For Co3Cu2 (P3m1), the strain normal to the plane is to be brought to 0.667 %, within 0.100 %, by varying the biaxial strain in the (0001) plane. Calculations with PBE in VASP 6.6.1 supply the values. Only the settings -2, -1, +1 and +2 % can be computed.

A first calculation at +2 % yields -1.250 %. It is established that a crystal that is stretched in a plane usually gets thinner across it. With the value so far too low, the search continues at +1 %. The result is -0.626 %. A linear estimate from the last two results puts the target near -1.1 %. The closest setting available, -1 %, gives 0.630 %. The search ends here, after three runs. The result is within the tolerance.